Matching a wanted formation energy within a set of crystals that contain titanium

Here we have 12 crystals that contain titanium. We want one whose formation energy is -2.610 eV/atom, give or take 0.050 eV/atom. The runs use PBE in VASP 6.6.1, one candidate at a time.

We start from the mean atomic mass, which is known for all candidates:

| candidate | mean atomic mass (u) |
|---|---|
| TiNb3N4 (R-3m) | 47.83 |
| ZrHf2TiSe8 (C222) | 93.99 |
| Ti8Si7Ge (P2/m) | 40.76 |
| Zr2TiNbSi4 (Pmm2) | 54.45 |
| Ti3Al2Cu (P2/m) | 43.52 |
| TiTaAl9Ni (Fmm2) | 44.20 |
| TiTaTe2Se2 (Pm) | 106.99 |
| Ti6Si2B (P-62m) | 39.35 |
| Hf5Ti5Nb2 (Pm) | 109.80 |
| ZrTi3Nb2N6 (P3m1) | 42.06 |
| Ti2NbMoO8 (Pm) | 34.38 |
| Ti3AlN4 (C2/m) | 28.33 |

Earlier results for crystals that contain titanium show a pattern. Those with a higher mean atomic mass mostly have a higher formation energy. We use this to choose the next candidate.

The first candidate is ZrTi3Nb2N6. Its formation energy comes out as -1.477 eV/atom. Too high. We need a lower mean atomic mass, so we take Ti2NbMoO8 (34.38 u). It gives -2.620 eV/atom. So this is the crystal we were looking for.